### Search over pressure for a target maximum zone-centre phonon frequency without LO shift of Al12CuRu (Amm2)

The aim was to find the pressure at which the maximum zone-centre phonon frequency without LO shift of Al12CuRu (Amm2) reached 450 cm⁻¹, within 3 cm⁻¹. This was determined by calculations with r2SCAN in the unnamed plane-wave code. Only the settings 0, 2.5, 5 and 10 GPa were accessible to the calculations.

The search began at 0 GPa, where the result was 437 cm⁻¹.

Since the first run already lay at an end of the range and fell below the target, the remaining choices lay on a single side. The search moved to 2.5 GPa, where the result was 452 cm⁻¹.

This value satisfied the tolerance set for the target, and the search finished after two runs in total.